The goal is to find the pressure at which the volume per atom for BiSbO4 (P-4m2) comes to 12.556 Å³, within 0.060 Å³. I ran PBE calculations in CP2K 2026.2 at several settings. The calculations can only be done at 0, 4, 8 and 12 GPa. Any answer has to come from that set.

The first setting tried is 8 GPa, which gives 12.870 Å³.

As the value is too high and pressure lowers the volume per atom, the search shifts to 12 GPa. That run gave 12.569 Å³.

That's within the tolerance, so the search is done.